The aim of this numerical experiment is to find the biaxial strain in the (100) plane at which the density of Zr2TaNbSi4 (P2/m) reaches 6.73 g/cm³, within 0.01 g/cm³, using PBEsol calculations in VASP 6.6.1. Only the settings -2, -1, 0, +1 and +2 % are admissible in the runs, which means that the search proceeds over these values alone.

At +2 %, the starting point of the search, the result is 6.60 g/cm³. As the current result is too low and stretching a crystal usually lowers its density, the search continues on the side this indicates, with +1 %. That run gives 6.63 g/cm³. A linear estimate based on the two latest runs puts the target near -2.3 %. Running at -2 %, the nearest available setting, we obtain 6.74 g/cm³. This lies within the tolerance around the target of 6.73 g/cm³, so the search ends here after three runs.